Screening crystals that contain cadmium for a target bulk modulus

Search among 11 crystals that contain cadmium for a bulk modulus of 65.66 GPa, tolerance 0.90 GPa. Method: Stillinger-Weber in LAMMPS 22 Jul 2025, one candidate per run.

Earlier calculations give the volume per atom of each candidate:

| candidate | structure | volume per atom (Å³) |
|---|---|---|
| ZnCd2HgS4 | Pc | 23.56 |
| ZnCd2Te3 | I-4m2 | 31.99 |
| Cd2Hg2SeS3 | Pmm2 | 25.68 |
| ZnCdHg2Te4 | P-42m | 32.38 |
| ZnCd3Te3S | R3m | 30.03 |
| Zn2Cd4TeS5 | P3m1 | 24.51 |
| Cd4Te3Se | Amm2 | 32.33 |
| Cd3Hg2SeS4 | I-4m2 | 25.53 |
| Cd3Hg3Te3SeS2 | Cm | 29.71 |
| Zn4Cd6Te3SeS6 | P1 | 25.43 |
| Zn4CdSe4S | R3m | 23.12 |

The choice follows a trend seen in earlier results. For crystals that contain cadmium, those with a larger volume per atom mostly have a lower bulk modulus.

1. Start: Cd4Te3Se, with a bulk modulus of 45.10 GPa.
2. Too low. Next is a crystal with a smaller volume per atom: Zn4Cd6Te3SeS6, at 25.43 Å³. It gives 66.19 GPa.

This is the crystal in question, and the search is done.